**Finding the strain along [010] under uniaxial stress at which WMo3N4 (P2/m) reaches a target volume per atom**

The question is at what strain along [010] under uniaxial stress the volume per atom of WMo3N4 (P2/m) equals 10.149 Å³, give or take 0.008 Å³. Each run is a PBE calculation in the unnamed plane-wave code. Keep in mind that runs are restricted to 0, +1, +2 and +3 %.

We start at 0 % and get 10.097 Å³. We are too low at the moment. Since stretching a crystal usually gives it more volume, +1 % is the sensible next step. It comes out at 10.149 Å³. This meets the target, and we stop.